The aim was to find the strain along [100] under uniaxial stress at which Ag4SiGeS6 (P1) attained a minimum direct gap of 1.31 eV within 0.01 eV. Calculations were performed with r2SCAN in VASP 6.6.1. Only the settings -2, -1, 0, +1 and +2 % were available for the calculations.

The first run, at +2 %, gave 1.16 eV. An extreme setting was used first, and its result was too low. This left settings on one side only. Of these, +1 % was calculated next, with a result of 1.22 eV.

Continuing in the same direction beyond the last setting, a run at 0 % gave 1.27 eV. A linear estimate based on the last two runs gave about -0.8 %, and the next calculation was made at the nearest setting, -1 %. It gave 1.32 eV. The target of 1.31 eV was thus met within the tolerance, and no further runs were made.